Find one of 10 crystals that contain tellurium whose density is 9.2 g/cm³, within 0.2 g/cm³. You compute the candidates one after another using r2SCAN+D3(BJ) in VASP. For each candidate you already know the mean atomic mass, as listed here.

| candidate | structure | mean atomic mass (u) |
|---|---|---|
| GeSnTeSe | P-6m2 | 99.5 |
| Re2TeSeS2 | P3m1 | 107.2 |
| Cd2TeS | P-4m2 | 96.1 |
| VPtTe4 | P2/m | 126.1 |
| Au8TeSe4S3 | P3m1 | 132.2 |
| GaTlTeSe | P6_3mc | 120.2 |
| GaTlTeSe | P-6m2 | 120.2 |
| Mg2In2Te2S3 | P-3m1 | 70.0 |
| Mo2TeSe3 | P-6m2 | 92.7 |
| Pt3MoTe2Se6 | Pmm2 | 117.5 |

The choice follows a trend from earlier results for crystals that contain tellurium. Where the mean atomic mass is higher, the density is mostly higher as well. The search begins with Pt3MoTe2Se6. The calculation yields a density of 8.9 g/cm³. The result lies below the target. You move to a higher mean atomic mass and pick GaTlTeSe (P6_3mc) (120.2 u), which yields 6.6 g/cm³. Contrary to the rule, GaTlTeSe (P6_3mc) moves away from the target. So the mean atomic mass is only part of the picture, and the search goes on. To raise the value, you take Au8TeSe4S3, with a higher mean atomic mass (132.2 u), and obtain 9.2 g/cm³. The value is close enough to 9.2 g/cm³, so this crystal is the answer.